# Determination of the biaxial strain in the (010) plane required for a target density in AlGa4InN6 (Cm)

The density of AlGa4InN6 (Cm) was calculated with UPET 0.3.1 at the PET-OMat-S level for several values of the biaxial strain in the (010) plane, until a value of 5.752 g/cm³ was reached within 0.020 g/cm³. Only the settings -2, -1, 0, +1 and +2 % could be sampled in the calculations.

A value of 5.792 g/cm³ resulted from the initial run at -1 %. The value obtained so far was too high. Since stretching a crystal usually lowers its density, the search moved to 0 %, which gave 5.713 g/cm³. The target of 5.752 g/cm³ falls between the results obtained with -1 % and 0 %, which are neighbouring settings, yet neither result lies within the tolerance. The nearer value, 5.713 g/cm³, corresponds to 0 %. An estimate of approximately -0.5 % is obtained by linear interpolation.